Tuning the volume per atom of ZnCu (CsCl type) by pressure

This search varies the pressure for ZnCu (CsCl type). The target is a volume per atom of 12.64 Å³, give or take 0.04 Å³. The calculations use r2SCAN in the unnamed code. We can run at -2, -1, 0, 3, 7, 15, 30, 50, 75 and 100 GPa. No other settings are possible.

We start at 0 GPa. The result is 12.43 Å³. The current value is too low. The next setting follows from physics, because pressure lowers the volume per atom. We choose −1 GPa. It yields 12.53 Å³. By a linear estimate, the target lies at about −2.1 GPa. The next run is at −2 GPa, the nearest available setting. It yields 12.63 Å³. This is within the tolerance of the target, 12.64 Å³. The search ends here, after three runs.